The task was to identify which of 12 crystals of four elements has a net spin moment per atom of 0.20 μB within 0.02 μB. The net spin moment per atom was computed successively for individual candidates with WC in FLEUR. Structural relaxation had been carried out beforehand using PBE.

For each candidate, the density of states near the Fermi level is already available from earlier calculations and is given in the table below.

```
candidate    structure  DOS within 0.2 eV of the Fermi level (states/eV per atom)
ScNiAu2O4        P-3m1                                                      0.312
LuAg2RuO4         C2/m                                                      0.461
MnFeCo3Pt3        P4mm                                                      1.031
Ga2Fe3Mo3C2      P-4m2                                                      0.841
TiCoCuPt          P4mm                                                      0.455
Ba2TaRuO6        Fm-3m                                                      0.364
Cd3CoAgRu3        P4mm                                                      1.130
TiCoCuRu          P4mm                                                      1.105
Ba2TaRuO6       P4/mmm                                                      0.301
Ba2ZnOsO6        Fm-3m                                                      0.482
TiCoNiCu          P4mm                                                      0.460
FeCoNi2B2         Fmm2                                                      0.931
```

Among crystals of four elements, a higher density of states near the Fermi level has mostly been found together with a larger net spin moment per atom in earlier results, and the selection of candidates was guided accordingly.

1. We began with Cd3CoAgRu3, for which the net spin moment per atom is 0.31 μB.
2. To lower the result, we selected a crystal with a lower density of states near the Fermi level: MnFeCo3Pt3, at 1.031 states/eV per atom. Its calculation yields 1.50 μB.
3. The value for MnFeCo3Pt3 departs further from the target, against the expected trend, so the density of states near the Fermi level evidently does not determine the outcome alone. Since the result is too high, Ba2TaRuO6 (P4/mmm), whose density of states near the Fermi level is lower at 0.301 states/eV per atom, was calculated next, giving 0.10 μB.
4. Linear estimation from the two most recent results points to a density of states near the Fermi level of about 0.353 states/eV per atom. Among the remaining crystals, Ba2TaRuO6 (Fm-3m), with 0.364 states/eV per atom, is closest and gave 0.10 μB.
5. To raise the result, we selected a crystal with a higher density of states near the Fermi level: TiCoCuPt, at 0.455 states/eV per atom. Its calculation yields 0.06 μB.
6. Contrary to the rule of thumb, the result for TiCoCuPt moved away from the target, indicating that the density of states near the Fermi level is not the only factor. As the result falls short of the target, we turned to a crystal with a higher density of states near the Fermi level, namely Ba2ZnOsO6 (0.482 states/eV per atom), which yields 0.20 μB.

This crystal thus satisfies the target of 0.20 μB within the tolerance and is the one sought.